## Finding the biaxial strain in the (001) plane at which Si2GeN4 (P2_1/m) reaches a given volume per atom

Our task is to locate the biaxial strain in the (001) plane that brings the volume per atom of Si2GeN4 (P2_1/m) to 10.841 Å³, within 0.030 Å³, by means of PET-MAD-S 1.6 calculations in UPET 0.3.1. Only the settings -3.6, -2.4, -1.2 and 0 % may be used for runs. Intermediate values are not accessible.

At -2.4 %, the initial run gives 10.660 Å³. We know from physics that stretching a crystal usually gives it more volume. With the present value too low, the appropriate next setting is 0 %, and the calculation there gives 10.994 Å³. A linear estimate from the last two results places the target near -1.1 %. We therefore run at -1.2 %, the nearest setting available, and obtain 10.830 Å³. The result therefore meets the target within the tolerance. In total, three runs were needed.

For reference, the table below lists every run described above, in the order in which it was made.

```
strain (%),volume per atom (Å³)
-2.4,10.660
0,10.994
-1.2,10.830
```